# BN (P6_3/mmc) and its minimum optical phonon frequency: a scan of pressure

Runs with rev-vdW-DF2 in Quantum ESPRESSO 7.5 are used to determine the pressure at which BN (P6_3/mmc) has a minimum optical phonon frequency of 42 cm⁻¹, within 1 cm⁻¹. Runs can be carried out at 0, 1, 2 and 4 GPa, and nowhere in between.

The search begins at 0 GPa, which gives 40 cm⁻¹. A value below the target from the first run, taken at an end of the range, leaves only one direction open. Next in that direction is 2 GPa, with a result of 49 cm⁻¹. The results at 0 GPa and 2 GPa bracket the target. A run at 1 GPa, which lies between them, gives 45 cm⁻¹. The search stops here with no setting inside the tolerance. Between the neighbouring settings 0 GPa and 1 GPa the result passes 42 cm⁻¹, and a straight line through the two results reaches it at roughly 0.4 GPa. The closest actual result is that of 0 GPa, 40 cm⁻¹.